At which biaxial strain in the (001) plane does the density of TiAl2 (Cmmm) come to 3.57 g/cm³, within 0.01 g/cm³? Calculations with PET-OMat-S in UPET are used to answer this. Runs are possible at -1.5, -0.75, 0, +0.75 and +1.5 % only, so the answer has to be one of these settings.

The first run, at 0 %, gives 3.54 g/cm³. It is known that stretching a crystal usually lowers its density. With the current value too low, this points to -1.5 %, and the result there is 3.61 g/cm³. From a linear estimate through the last two runs, the target lies near -0.64 %, so the next run is at -0.75 %, the closest setting available. It gives 3.57 g/cm³. That result lies close enough to 3.57 g/cm³, so no further run is needed.